Here's the question. We have 13 crystals that contain nitrogen. Which one has a shear modulus of 113 GPa, within 4 GPa? We calculate the shear modulus with MACE-MPA-0 in MACE, one candidate at a time. Each candidate has a known formation energy from earlier calculations. They are listed below.

```
candidate	structure	formation energy (eV/atom)
ScAlIn2N4	I-4	-0.72
YAl3PN3	Cm	-1.22
Ti2N	rutile	-1.35
Ti2N2O	Cmc2_1	-1.91
Y2In3N5	R-3m	-0.53
Al3InSb3N	R3m	-0.17
Al3GaIn2N6	P1	-0.80
Ti2NbN3	I4/mmm	-1.51
AlGa7P6N2	R3m	-0.36
ScAl2InN4	P2/m	-0.96
Ta4CN3	P-3m1	-0.90
Sc3AlN4	R-3m	-1.74
Hf2TiTaN4	P2/m	-1.59
```

In crystals that contain nitrogen, earlier results link the two the other way round. A higher formation energy mostly means a lower shear modulus. We let that steer the choice.

First candidate: Al3InSb3N. Result: 17 GPa. That's below the target. We go for a lower formation energy: Ti2N, with -1.35 eV/atom. Result: 114 GPa. That is close enough to 113 GPa. We are done after two runs.